### How a crystal with a target density is picked out from crystals that contain sulfur

Here it is shown how one of 13 crystals that contain sulfur can be found with a density within 0.200 g/cm³ of 2.712 g/cm³. Each calculation is made with PET-OMat-S+D3(BJ) in UPET 0.3.1 and covers a single candidate.

The mean atomic mass of each candidate is already known and is listed in the following table.

| candidate | structure | mean atomic mass (u) |
|---|---|---|
| ZnS | rock salt | 48.72 |
| Cd3Te2S | P31m | 104.08 |
| Lu2HgS4 | spinel | 96.97 |
| W2Mo2SeS7 | Cm | 71.91 |
| Mo4Se3S5 | Cm | 65.08 |
| Al2S3 | P-3m1 | 30.03 |
| Zn3CdSe2S2 | P3m1 | 66.33 |
| LiAlS2 | I-42d | 24.51 |
| WS2 | P6_3/mmc | 82.65 |
| Zn3CdS4 | P-43m | 54.60 |
| Ga5CuS8 | P-42m | 47.76 |
| Be3CdS4 | P3m1 | 33.46 |
| Zn10TeSe3S6 | P1 | 60.53 |

Earlier results for crystals that contain sulfur show that those with a higher mean atomic mass mostly have a higher density. This is used to guide the choice of the next candidate.

The calculation is first made for Be3CdS4, giving 3.398 g/cm³. The result lies above the target. For this reason LiAlS2 is taken next, as its mean atomic mass is lower (24.51 u). A value of 2.126 g/cm³ is obtained. The next candidate is chosen with a straight line through the last two results, which meets the target at a mean atomic mass of about 28.63 u. This is closest to Al2S3 (30.03 u), which gives 2.762 g/cm³. The crystal that was sought has thus been found.